Which of 12 crystals that contain oxygen reaches a mean nearest-neighbour distance of 2.1628 Å, within 0.0100 Å? LDA calculations in VASP test one candidate at a time.

Already known for all candidates is the mean atomic mass:

```
candidate           mean atomic mass (u)
Rb2TaNbO6 (P4/mmm)                 54.08
FeHgPd2O4 (C2/m)                   66.66
La2GaInO6 (P4/mmm)                 55.84
Nb2O5 (Cmmm)                       37.97
HfTiO4 (P2_1/c)                    48.39
SnO2 (P3_121)                      50.24
GeO2 (P3_221)                      34.88
WBrO2 (P4/mmm)                     73.94
YScAl2O6 (I-42m)                   28.38
Cs4WSeO6 (P3)                      74.20
SrTi2PbO6 (Fm-3m)                  48.65
Rb2KNb3O9 (P3m1)                   42.18
```

Earlier results for crystals that contain oxygen show that a higher mean atomic mass mostly goes with a larger mean nearest-neighbour distance, which guides the choice.

The search starts with FeHgPd2O4, which gives 1.9358 Å.

The result is too low. Next comes Cs4WSeO6, whose mean atomic mass is higher (74.20 u). It gives 2.1623 Å.

This crystal fits the target, so the search stops here.